### The minimum direct gap of crystals that contain arsenic: a targeted search

Among 13 crystals that contain arsenic, a crystal is sought whose minimum direct gap equals 2.01 eV to within 0.07 eV. Candidates are calculated one after the other with HSEsol in VASP 6.6.1. All values refer to crystal structures that had been relaxed with PBEsol in an earlier step.

The following table gives the mean atomic mass of every candidate, which is known in advance.

\begin{tabular}{lr}
\hline
candidate & mean atomic mass (u) \\
\hline
Al2SbAs (P3m1) & 63 \\
Al2AsP (P-4m2) & 40 \\
Ga3In2As5 (C2) & 81 \\
Ga2In4As3P3 (Cm) & 76 \\
Al3SbAs2 (P3m1) & 59 \\
Al6InSb5As2 (Imm2) & 74 \\
CaMg2As2 (P-3m1) & 48 \\
Al2BiAs (R3m) & 84 \\
Mg3As2 (P-3m1) & 45 \\
Al4Ga4Sb3As5 (Pm) & 70 \\
Al4Sb3As (P-43m) & 69 \\
Na6BiAs (P-6m2) & 53 \\
Al6SbAs5 (Cm) & 55 \\
\hline
\end{tabular}

In earlier results for crystals that contain arsenic, the mean atomic mass and the minimum direct gap mostly move in opposite directions: a higher mean atomic mass goes with a smaller minimum direct gap. This is used to select candidates. A first calculation for Ga2In4As3P3 yields 0.93 eV. The result lies below the target. Moving to a lower mean atomic mass, the next candidate is Na6BiAs, at 53 u, and it gives 0.27 eV. Contrary to expectation from the rule of thumb, the result for Na6BiAs moved away from the target. The mean atomic mass is thus only a partial guide, and the search goes on. With the value too low, Al2AsP is chosen next for its lower mean atomic mass of 40 u. Its result is 2.06 eV. Having reached the target after three runs, the search ends with this crystal.